Searching among crystals of the WC type for a given minimum optical phonon frequency

Which of 13 crystals of the WC type has a minimum optical phonon frequency of 165 cm⁻¹, within 20 cm⁻¹? To answer this, we calculate the minimum optical phonon frequency of one candidate after another with PBEsol in GPAW. The mean nearest-neighbour distance of each candidate is known from earlier calculations and is listed in the following table.

| candidate | mean nearest-neighbour distance (Å) |
|---|---|
| NiMo | 2.62 |
| ZnHg | 2.81 |
| WC | 2.19 |
| WGe | 2.56 |
| AlHg | 2.92 |
| TaAl | 2.85 |
| MoP | 2.44 |
| PbAs | 3.24 |
| CuIr | 2.63 |
| NbC | 2.25 |
| CoCu | 2.47 |
| MoC | 2.18 |
| ZnAl | 2.79 |

Earlier results for crystals of the WC type show that those with a larger mean nearest-neighbour distance mostly have a lower minimum optical phonon frequency. This guides the choice of the next candidate.

1. The first candidate is NbC. Its minimum optical phonon frequency comes out as 505 cm⁻¹.
2. As the result is too high, we proceed to ZnAl, whose mean nearest-neighbour distance of 2.79 Å is larger. The calculation gives 105 cm⁻¹.
3. A straight line through the last two results puts the target at a mean nearest-neighbour distance of about 2.71 Å. Of the remaining candidates, CuIr comes nearest (2.63 Å), and it gives 106 cm⁻¹.
4. This is too low, so a crystal with a smaller mean nearest-neighbour distance is taken next: WGe, with a mean nearest-neighbour distance of 2.56 Å. It gives 219 cm⁻¹.
5. Joining the last two results by a straight line, we expect the target at a mean nearest-neighbour distance of roughly 2.59 Å. Among the candidates left, NiMo (2.62 Å) is nearest, and its result is 160 cm⁻¹.

The result matches the target of 165 cm⁻¹ within the tolerance, so this is the crystal we were looking for.